TiCd (P4/nmm): setting the distance to the site's neighbours by share of Cd replaced by Pb

The question is which share of Cd replaced by Pb brings the distance to the site's neighbours of TiCd (P4/nmm) to 3.119 Å, within 0.008 Å. Calculations with PET-MAD-S 1.6 in UPET answer it. The set of possible settings is limited to 0, 5.56, 12.5 and 25 %.

The search starts at 5.56 %. The result is 3.096 Å.

The value is too low, and one run gives no direction. So the next run is at 0 %. It gives 3.045 Å.

That step led away from the target. A run on the other side, at 12.5 %, gives 3.098 Å.

The last step helped but fell short. At 25 %, further along, the result is 3.139 Å.

The search ends without a match. The target of 3.119 Å lies between the results for 12.5 % and 25 %. Both results fall outside the tolerance. 25 % comes closest, with 3.139 Å. Linear interpolation puts the target at about 18.9 %.